I looked for the strain along [0001] under uniaxial stress at which the minimum direct gap of Ba3MgNb2O9 (P-3m1) comes to 5.49 eV, within 0.01 eV, using PBE0@PBE in GPAW 26.7.0. The geometries come from a prior relaxation with r2SCAN. We can only run the calculations at -3.6, -2.4, -1.2 and 0 %.

At 0 %, the first run gives 5.60 eV. With the first run at the limit of the range giving a value that was too high, every remaining setting lies on one side of it. Next in line was −2.4 %, which gave 5.49 eV. This meets the target of 5.49 eV within the tolerance, and the search stops after two runs.